The task is to find, among 10 crystals of space group R-3c that contain oxygen, one with a band gap of 1.45 eV ± 0.10 eV. The candidates are calculated one after another with PBE in the unnamed plane-wave code. Earlier calculations give the following values of volume per atom for the candidates.

```
candidate  volume per atom (Å³)
Tl3O2                      25.5
Si3O                       12.9
Sn3O2                      19.5
Hg3O2                      21.8
Mg3O2                      12.5
V2O3                        9.7
LiNbO3                     10.9
Mg2O3                      11.2
Ga2O3                      10.1
In2O3                      13.2
```

For crystals of space group R-3c that contain oxygen, earlier results suggest that a larger volume per atom usually comes with a smaller band gap, so the choice follows that trend.

The search begins with Tl3O2, and the result is 0.00 eV. The last value is too low. Choosing a smaller volume per atom leads to Hg3O2, with a volume per atom of 21.8 Å³, which gives 1.40 eV. This matches the target of 1.45 eV within the tolerance. The crystal sought has been found.